Calculations with PBE in VASP are used to find the thickness of a film with (010) faces at which the electron affinity of CaF2 (Pmc2_1) comes to 2.177 eV, within 0.010 eV. Only the settings 4.2, 8.3, 12.5 and 16.7 Å are available for runs.

A first run is made at 8.3 Å. It gives 2.280 eV.

This lies above the target. To see which way the value moves, a second run is made at 12.5 Å, which gives 2.203 eV.

The value moved toward the target without reaching it. Going further, to 16.7 Å, gives 2.173 eV.

This is close enough to the target to fall within the tolerance, and the search finishes with three runs.